**Biaxial strain in the (001) plane and the volume per atom of CoPt3Si4 (Pm)**

The goal is the biaxial strain in the (001) plane at which CoPt3Si4 (Pm) has a volume per atom of 14.19 Å³, to within 0.01 Å³. Runs use PBEsol in VASP 6.6.1. Settings available for runs: 0, +0.5, +1 and +1.5 %. Intermediate values are not covered.

Starting at 0 %, the result is 13.96 Å³. The current result is too low, and stretching a crystal usually gives it more volume. The search therefore moves to +1 % and obtains 14.11 Å³.

From a linear estimate the target lies at about +1.53 %. Running at the nearest setting, +1.5 %, yields 14.19 Å³. That is close enough to the target of 14.19 Å³, and no further runs are needed.